This section describes a search over 10 crystals of space group Amm2 that contain oxygen. The target is a density of 5.5 g/cm³, with a tolerance of 0.1 g/cm³, and each density is computed with PBEsol in the unnamed plane-wave code, one candidate at a time.

Below are the candidates together with their known mean atomic mass.

```
candidate  mean atomic mass (u)
BaTi2PbO6                    54
MoSiO5                       29
ScVPb2O6                     61
Ba2ZrGeO6                    53
CaTiO3                       27
BaSn2PbO6                    68
Sr2ZrGeO6                    44
Zn3CdS2O2                    51
Ca2ZrGeO6                    34
Ti5NbO10                     31
```

Among crystals of space group Amm2 that contain oxygen, a higher mean atomic mass mostly goes with a higher density, according to earlier results. This guided which candidate to try next. The search begins with ScVPb2O6. Its density is 7.5 g/cm³. The result is above the target. We therefore pick Ca2ZrGeO6, whose mean atomic mass is lower at 34 u, and obtain 4.4 g/cm³. The next candidate is chosen with a straight line through the last two results, which meets the target at a mean atomic mass of about 44 u. This is closest to Sr2ZrGeO6 (44 u), which gives 5.7 g/cm³. After three runs, the search ends without a match. The results so far and the rule that guided the search both point to a wanted crystal with a mean atomic mass between 34 u and 44 u, but none of the candidates not yet tried falls in that range. The closest result was that of Sr2ZrGeO6, at 5.7 g/cm³.